**Finding the pressure that gives Zr2Ni (I4/mcm) a chosen mean nearest-neighbour distance**

This search looks for the pressure at which the mean nearest-neighbour distance of Zr2Ni (I4/mcm) equals 2.671 Å, to within 0.002 Å. All runs are done with EAM in LAMMPS 22 Jul 2025. Only 0, 2, 4 and 6 GPa are possible as settings for the runs.

A first run at 0 GPa gives 2.685 Å. So far the result is too high. It is known that pressure usually brings the atoms closer together. This points to 2 GPa as the next setting, which gives 2.671 Å. This is within the tolerance. The search is complete.